Using PBE in GPAW, we calculate the volume per atom of BaFe2S4 (I4/m) at several settings of the strain along [100] under uniaxial stress, looking for the one that gives 22.534 Å³ within 0.020 Å³. Runs are available at -2, -1, 0, +1 and +2 % and at no other settings.

Our starting point is 0 %, which gives 22.408 Å³. A value that is too low can be corrected with some basic physics: stretching a crystal usually gives it more volume. So we move to +1 %. This gives 22.485 Å³. A linear estimate from the last two runs points to about +1.6 %. The nearest setting available is +2 %, and there the result is 22.568 Å³. The search ends without a match. The settings +1 % and +2 % sit next to each other, and the target of 22.534 Å³ falls between their results, yet both miss the tolerance. Of the two, +2 % comes closest with 22.568 Å³. If we draw a straight line between the two results, it meets the target at roughly +1.6 %.